In this section I look for the pressure that brings the mean nearest-neighbour distance of Al4GeC2 (R3m) to 2.05 Å, within 0.01 Å, with calculations done in CP2K 2026.2 at the LDA level. Only the settings 0, 4, 8, 12 and 16 GPa were available for the runs.

The search begins at 0 GPa, where the result is 2.09 Å.

It is known that pressure usually brings the atoms closer together. As the current value was too high, this pointed towards 8 GPa, and that run returned 2.05 Å.

This value is sufficiently close to the target, and so no further runs were needed.